### Finding the share of Al replaced by In at which AlCo (NiAs type) reaches a wanted lattice parameter a

We look for the share of Al replaced by In at which AlCo (NiAs type) has a lattice parameter a of 2.8042 Å (to within 0.0040 Å), using PET-OMat-S in UPET. Runs can be performed at 0, 5.56, 12.5 and 25 %, but not at any intermediate setting.

We start at 12.5 %, which gives 2.7594 Å. This is too low, and one run does not show which way to go, so we try 5.56 %, which gives 2.7350 Å. Fitting a straight line to the last two runs gives about 25.2 %. Running at 25 %, the nearest setting, yields 2.8016 Å. This matches the target of 2.8042 Å within the tolerance, so the search ends.